Among 11 crystals that contain sodium, one with a minimum direct gap of 1.8 eV (within 0.1 eV) is sought. Candidates are calculated one after the other with LDA in GPAW. The crystal structures had been relaxed beforehand with PBE, a different method from the one used here.

The known values of mean atomic mass for all candidates are given in the following table.

```
candidate,structure,mean atomic mass (u)
Na2Ta2S3O3,R3,55.2
Na2PtO2,Immm,54.6
BaNaHfBiO6,F-43m,64.4
Na3YZnSe4,P-43m,59.9
NaS,P-62m,27.5
NaInF4,R-3m,35.6
NaLiTaNbO6,C2,40.0
NaScF4,R-3m,24.0
Na2WO4,spinel,42.0
K2NaInAs2,Ibam,61.0
NaH6SeO6F,R3,14.9
```

Previous results on crystals that contain sodium were used as a guide. For these, a higher mean atomic mass has mostly been accompanied by a smaller minimum direct gap.

The first candidate is K2NaInAs2, for which a minimum direct gap of 0.4 eV is obtained. This is too low, so a crystal with a lower mean atomic mass is taken next: Na2WO4, with a mean atomic mass of 42.0 u. It gives 4.7 eV. From a straight line through the two most recent results, a mean atomic mass of about 54.8 u is expected to meet the target. Na2PtO2, with 54.6 u, is nearest among those left and yields 1.8 eV. The result lies within tolerance, so this is the crystal being searched for.